Band gap of SrTi2PbO6 (I-42m) as a function of pressure

At which pressure does the band gap of SrTi2PbO6 (I-42m) reach 1.782 eV, within 0.007 eV? This is determined by calculations with PBEsol in GPAW. No settings other than 0, 4, 8, 12 and 16 GPa were considered in the calculations.

At 0 GPa, the first run yields 1.846 eV. The extreme setting used first gave too high a value. Consequently, only the settings on one side were left to be tried, and the run with 4 GPa followed, yielding 1.811 eV.

A straight line through the last two runs reaches the target at about 7.3 GPa. The nearest available setting is 8 GPa, which gives 1.778 eV. This value lies within the tolerance, so the search was concluded after three runs.